For CdTe (rock salt), I searched for the biaxial strain in the (001) plane that gives a volume per atom of 26.235 Å³ within 0.080 Å³, using calculations with PBE+D3(BJ) in Quantum ESPRESSO. I could only run the calculations at -4.5, -3, -1.5 and 0 %.

My first run, at 0 %, gave 27.367 Å³. The value so far was too high. Since stretching a crystal usually gives it more volume, I moved to −1.5 %, which gave 26.795 Å³. The straight line through the two most recent points meets the target at about −3.0 %, so I chose −3 % as the nearest possible setting. This gave 26.249 Å³. Because this result is within the tolerance of the target, I did not need any further runs.

I have collected every run in the following table, keeping the order in which they were done.

| strain (%) | volume per atom (Å³) |
|---|---|
| 0 | 27.367 |
| −1.5 | 26.795 |
| −3 | 26.249 |